Adjusting the strain along [0001] under uniaxial stress to obtain a chosen minimum direct gap for GaAlN2 (P3m1)

The aim is to find the strain along [0001] under uniaxial stress at which the minimum direct gap of GaAlN2 (P3m1) reaches 2.84 eV, within 0.01 eV. Calculations with PBEsol in FLEUR are used to answer this. Runs can be performed at 0, +1, +2 and +3 %, and at no settings in between.

We start at +1 %, where the calculation yields 2.74 eV.

This is too low, and a single run does not show which direction to go, so a second run is made at 0 %. It gives 2.84 eV.

The value is close enough to the target, and the search ends after two runs.